For Zn2SiO4 (I-42d), the biaxial strain in the (001) plane is varied until the band gap comes to 2.81 eV within 0.01 eV. Method: PBEsol, program: GPAW. Relaxation of the structures had been done with r2SCAN in advance. Only the settings -1.5, -0.75, 0, +0.75 and +1.5 % are available for calculation.

The first run is made at 0 %. Result: 2.74 eV.

Result too low. A second setting, -1.5 %, is tested to fix the direction. It gives 2.81 eV. This meets the target of 2.81 eV within the tolerance. No further runs were made.